Here the task is to find, among 10 crystals that contain zinc, a crystal with a formation energy of −2.1082 eV/atom, within 0.0700 eV/atom. The formation energy is calculated in SIESTA 5.4.2 with WC, candidate by candidate. From earlier calculations, the mean nearest-neighbour distances of the candidates are as follows.

```
candidate	structure	mean nearest-neighbour distance (Å)
ZnCd3Se2S2	Pm	2.471
ZnS	NiAs type	2.541
ZnNi	R-3m	2.501
BaSrZn2O4	Amm2	2.144
ZnCd3Se4	P3m1	2.583
MgZnO2	Pmn2_1	1.953
MgZnO2	Cm	1.977
LaZn2AlAs	P4/nmm	2.667
ZnCdO2	Pmc2_1	2.014
CaZnS2	Pmmn	2.574
```

The choice of candidates rests on earlier results for crystals that contain zinc: in these, a larger mean nearest-neighbour distance usually comes with a higher formation energy. The first candidate is LaZn2AlAs, whose formation energy comes out as −0.4530 eV/atom. Too high a result calls for a smaller mean nearest-neighbour distance. The choice falls on ZnCdO2, whose mean nearest-neighbour distance is 2.014 Å, and it gives −1.3750 eV/atom. The value exceeds the target, so the search moves to a smaller mean nearest-neighbour distance, taking MgZnO2 (Pmn2_1) (1.953 Å). Its result is −2.1443 eV/atom. With this result the search is complete after three runs, and this crystal is the one sought.